# Strain along [11-20] under uniaxial stress required for a target mean nearest-neighbour distance in MoSe2 (R3m)

Task: find the strain along [11-20] under uniaxial stress at which the mean nearest-neighbour distance of MoSe2 (R3m) reaches 2.564 Å, within 0.001 Å. Calculations with rVV10 in the unnamed code answer this. The answer must come from runs at -3, -2, -1 and 0 %, since these are the only settings that can be computed.

The first run, at 0 %, gives 2.569 Å. The value is too high. Since stretching a crystal usually moves its atoms apart, the next run uses −1 %, which gives 2.564 Å. The target is met within the tolerance, which ends the search.